Adjusting strain along [110] under uniaxial stress to reach a target Poisson's ratio for GaAs (zinc blende)

Question: at which strain along [110] under uniaxial stress does the Poisson's ratio of GaAs (zinc blende) reach 0.2502, within 0.0010? Answered with PBEsol calculations in Quantum ESPRESSO. The available settings are -2.4, -1.2, 0, +1.2 and +2.4 %, and no runs can be made at other values.

Initial setting 0 % gives 0.2444. Too low. One run does not show which way to go, so a second run is made at +1.2 %: 0.2400. The last two points put the target near -1.6 % on a straight line. Run at -1.2 %, the nearest available, gives 0.2501. That is near enough to 0.2502, so the search ends after three runs.